The aim here is a volume per atom of 24.3 Å³ for Al2Ga4As5P (Cm), accurate to 0.1 Å³, and the setting to vary is the biaxial strain in the (100) plane. All runs use PET-OMat-S in UPET 0.3.1. The calculations are limited to a fixed set of settings, namely -1.5, 0, +1.5 and +3 %, and no values in between are available.

The first calculation is done at 0 %. It gives 23.2 Å³. The value so far is too low. Since stretching a crystal usually gives it more volume, the next setting should lie on the side this indicates, and so we take +1.5 %, which gives 23.8 Å³. A linear estimate from the last two runs puts the target at roughly +2.7 %. The nearest setting is +3 %, which gives 24.3 Å³. This result is within the tolerance, so the search is finished.